## Finding a crystal with a set minimum direct gap among crystals that contain aluminium

We are looking among 11 crystals that contain aluminium for one with a minimum direct gap of 2.160 eV, to within 0.100 eV. Each candidate is calculated separately with r2SCAN+D4 in the unnamed plane-wave code.

The following table collects the volume per atom of the candidates from earlier calculations.

| candidate | structure | volume per atom (Å³) |
|---|---|---|
| AlGaAsP | Cm | 21.35 |
| Al4BiSbAs2 | R3m | 26.39 |
| Zn2AlInO5 | P6_3/mmc | 11.26 |
| Al2InSb2As | Cm | 28.51 |
| Al3BN4 | P-43m | 9.16 |
| Al3BP4 | P-43m | 17.98 |
| AlGa3O6 | R3 | 9.27 |
| Al2GaAs2P | P3m1 | 21.80 |
| GaAlSb2 | Pmn2_1 | 28.82 |
| LiAlO2 | R-3m | 7.92 |
| AlN | P6_3/mmc | 9.63 |

Among crystals that contain aluminium, a larger volume per atom mostly goes with a smaller minimum direct gap, according to earlier results. This tells us where to look first.

Our first calculation is for Al3BP4: 1.533 eV. That is too low, so next we take a crystal with a smaller volume per atom: AlN, whose volume per atom is 9.63 Å³. It gives 4.098 eV. To bring the value down we choose a larger volume per atom: Zn2AlInO5 has 11.26 Å³ and gives 2.172 eV. This is close enough to the target of 2.160 eV, and the search ends with this crystal after three runs.